We searched 8 crystals that contain nitrogen for one with an effective electron mass of 0.9 mₑ, within 0.1 mₑ. Each candidate was calculated in turn with TASK in GPAW 26.7.0. The crystal structures had been relaxed beforehand with PBE.

We list below the minimum direct gap of each candidate. The values come from earlier calculations.

```
candidate            minimum direct gap (eV)
Zr3Si3N8 (R3)                          3.375
AlGa2In2N5 (C222_1)                    1.509
Zr3Sn3N8 (R3)                          2.101
SrCN2 (R-3m)                           5.931
ZnSiN2 (R3m)                           1.632
MgCN2 (R-3m)                           6.351
GaAlN2 (P-4m2)                         3.940
GaAlN2 (P3m1)                          4.012
```

We guided the choice by a trend seen in earlier results for crystals that contain nitrogen. Those with a larger minimum direct gap mostly show a larger effective electron mass.

Zr3Sn3N8 was calculated first. It gives 0.3 mₑ.

To raise the result, we chose SrCN2, whose minimum direct gap is larger (5.931 eV). This gives 0.8 mₑ.

Its value matches 0.9 mₑ within the tolerance, so this crystal is the one we looked for.